For SnPbTeSe (R3m) I wanted the pressure at which the density reaches 7.491 g/cm³, within 0.020 g/cm³. I searched for it with PBEsol calculations in GPAW 26.7.0. Runs can be done at 0, 1, 2 and 3 GPa and at no other setting.

The first run, at 2 GPa, gave 7.770 g/cm³. The value so far is too high. Since pressure raises the density, I moved to 1 GPa, which gave 7.633 g/cm³.

Following a straight line through the last two runs leads to about 0.0 GPa. The nearest available setting, 0 GPa, gave 7.488 g/cm³. Since this lies within the tolerance, no further runs were needed. The search took three runs in total.